The aim is to find the biaxial strain in the (001) plane at which ZrHfO4 (P-4m2) has a mean nearest-neighbour distance of 2.0797 Å, within 0.0020 Å. Each run is a PBE calculation in VASP 6.6.1. The available settings are -1.6, -0.8, 0, +0.8 and +1.6 %, and no others can be run.

Starting at 0 %, the calculation gives 2.0717 Å.

The current result is too low, and stretching a crystal usually moves its atoms apart. The search therefore continues with +0.8 %, which gives 2.0795 Å. That lies within the tolerance around the target of 2.0797 Å. The search stops here.